The static permittivity of Ba2LaSbO6 (R-3) was calculated with Quantum ESPRESSO at the PBEsol level for several values of the biaxial strain in the (0001) plane, until a value of 25.21 was reached within 0.09. The available settings are restricted to -1.5, -1, -0.5 and 0 %.

The first calculation, performed at 0 %, yielded 23.46. The first run was performed at an end of the range of settings and fell short of the target. The remaining candidates therefore lay on one side only, and the calculation was repeated with −0.5 %, giving 23.83. The result moved toward the target without reaching it. A run at −1 %, further in the same direction, gave 24.46. The target is reached at about −1.60 % according to a straight line through the last two results. At −1.5 %, the closest available setting, 25.18 was found. This result agrees with the target within the tolerance, so that no further runs were required.